Finding the pressure at which Ta2NbVO10 (Pm) reaches a target volume per atom

Here the pressure is varied until the volume per atom of Ta2NbVO10 (Pm) comes to 13.144 Å³, allowing 0.020 Å³ either way. Each run is an r2SCAN calculation in VASP 6.6.1. Only the following settings can be run: 0, 1.5, 3 and 4.5 GPa.

Starting at 0 GPa, the calculation gives 13.451 Å³. So far the result is too high, and because pressure lowers the volume per atom, the search moves to 1.5 GPa. That run gives 13.339 Å³.

The linear estimate from the last two runs is about 4.1 GPa. The nearest setting I can use is 4.5 GPa, and it gives 13.136 Å³. That falls within the tolerance around the target, which ends the search.